The problem is to find which of 16 crystals that contain arsenic has a band gap of 1.5 eV, within 0.1 eV. The band gap is calculated with SCAN in VASP 6.6.1, for one candidate at a time. It should be mentioned that the crystal structures had been relaxed with r2SCAN before these values were calculated. The table below gives the mean atomic mass of every candidate, which is known beforehand.

| candidate | mean atomic mass (u) |
|---|---|
| AlGaInAs3 (I4mm) | 73 |
| Al2SbAs (R3m) | 63 |
| SrPd2As2 (I4/mmm) | 90 |
| In6As5N (P3m1) | 90 |
| Ca8Bi3AsO2 (Amm2) | 75 |
| In3As2P (Imm2) | 88 |
| AlIn2SbAs2 (Imm2) | 88 |
| Rb2KAsF6 (Fm-3m) | 40 |
| Ga3AuAs2Se2 (P-4m2) | 89 |
| Si2Sb3AsO14 (P3) | 36 |
| Al3Sb2As (Imm2) | 67 |
| Ca8BiAs3O2 (Amm2) | 56 |
| AlGaAsP (Cm) | 51 |
| K3Ag3As2 (R-3m) | 74 |
| Ga2InAs3 (Imm2) | 80 |
| Sc3GaIn2As2N8 (Pm) | 44 |

Earlier results for crystals that contain arsenic show that those with a higher mean atomic mass mostly have a smaller band gap. This guides the choice of the next candidate.

The first calculation, for K3Ag3As2, yields a band gap of 1.3 eV. Too low a value calls for a lower mean atomic mass. The next candidate is AlGaInAs3, at 73 u, and it yields 0.0 eV. For AlGaInAs3, the value moved away from the target rather than toward it. The mean atomic mass is therefore not the only factor, and the search goes on. Since the value is too low, the next candidate should have a lower mean atomic mass. We choose AlGaAsP (51 u), which gives 1.7 eV. The last two results suggest, on a straight line, a mean atomic mass of about 54 u. We therefore calculate Ca8BiAs3O2, whose mean atomic mass of 56 u is the closest remaining, and obtain 1.5 eV. The value is within the tolerance of the target, and this crystal is the one sought.